Looking among 14 crystals of three elements for a minimum direct gap of 5.517 eV within 0.200 eV. Minimum direct gap is calculated for one candidate at a time, with PBEsol+D3(BJ) in VASP 6.6.1. Structures were relaxed beforehand with PBE+D3(BJ).

Candidates and their known mean atomic mass:

```json
[
  {"candidate": "In2SeS", "structure": "P-3m1", "mean atomic mass (u)": 85.17},
  {"candidate": "ZnSnO2", "structure": "P4/nmm", "mean atomic mass (u)": 54.02},
  {"candidate": "Sn4Se5S3", "structure": "Cm", "mean atomic mass (u)": 80.49},
  {"candidate": "CdPTe3", "structure": "C2/m", "mean atomic mass (u)": 105.24},
  {"candidate": "Ga2TeSe", "structure": "P-3m1", "mean atomic mass (u)": 86.50},
  {"candidate": "Al4Se3S3", "structure": "P2/m", "mean atomic mass (u)": 44.10},
  {"candidate": "Bi2I5Br", "structure": "Cm", "mean atomic mass (u)": 141.55},
  {"candidate": "Al2TeSe", "structure": "R3m", "mean atomic mass (u)": 65.13},
  {"candidate": "AlOF", "structure": "Pmmn", "mean atomic mass (u)": 20.66},
  {"candidate": "GeAsSe", "structure": "Pnna", "mean atomic mass (u)": 75.51},
  {"candidate": "MgB2Cl8", "structure": "P-3m1", "mean atomic mass (u)": 29.96},
  {"candidate": "H3OF", "structure": "Pnma", "mean atomic mass (u)": 7.60},
  {"candidate": "Ga7InSe8", "structure": "P3m1", "mean atomic mass (u)": 77.17},
  {"candidate": "BiSCl", "structure": "Pnma", "mean atomic mass (u)": 92.16}
]
```

Earlier results for crystals of three elements show that those with a higher mean atomic mass mostly have a smaller minimum direct gap. This guides the choice.

Beginning with GeAsSe, the result is 1.266 eV. That is too low, so the next candidate has a lower mean atomic mass: H3OF, with 7.60 u. It gives 6.773 eV. By a straight line through the last two points, the target lies near 23.09 u in mean atomic mass. AlOF (20.66 u) is nearest and gives 5.467 eV. This crystal lies within tolerance of the target, and the search is complete.